## Finding a crystal with a given band gap among crystals of space group P6_3

Which of 13 crystals of space group P6_3 has a band gap of 2.18 eV, within 0.20 eV? We calculate the band gap with PBEsol in GPAW 26.7.0, one candidate at a time.

The mean atomic mass of each candidate is already known and is listed below.

| candidate | mean atomic mass (u) |
|---|---|
| KNaBeF4 | 21 |
| SbBr3 | 90 |
| CsNaBeF4 | 34 |
| SiCO4 | 17 |
| YH3O3 | 20 |
| La3AgSiS7 | 65 |
| SiGeO4 | 27 |
| LuH3O3 | 32 |
| SbCl3 | 57 |
| NaBeAgF4 | 31 |
| SnSiO4 | 35 |
| Y3GaCdS7 | 56 |
| SbI3 | 126 |

Among crystals of space group P6_3, a higher mean atomic mass has mostly gone with a smaller band gap in earlier results. This guides which candidate to try next. Starting with SiCO4, we obtain 6.05 eV. The value is too high. SbBr3, whose mean atomic mass is higher at 90 u, comes next and gives 2.07 eV. With this result inside the tolerance, the search stops here, after two runs.